This search aims to find the biaxial strain in the (0001) plane at which BN (P-6m2) attains a minimum direct gap of 6.072 eV, to within 0.030 eV, using HSE06@PBE calculations in GPAW. The crystal structures used here had been relaxed beforehand with a different method, rev-vdW-DF2. Runs were possible at -3, -1.5, 0, +1.5 and +3 % and at no other settings, which limits the question to these points.

The first run, at 0 %, gives 5.803 eV. That value falls short of the target, but one run alone does not tell which way to move, so we add a run at +3 %, which gives 5.551 eV. From the last two runs, a linear estimate puts the target at roughly -3.2 %. At -3 %, the closest setting available, the result is 6.053 eV. The result falls within the tolerance, which ends the search after three runs.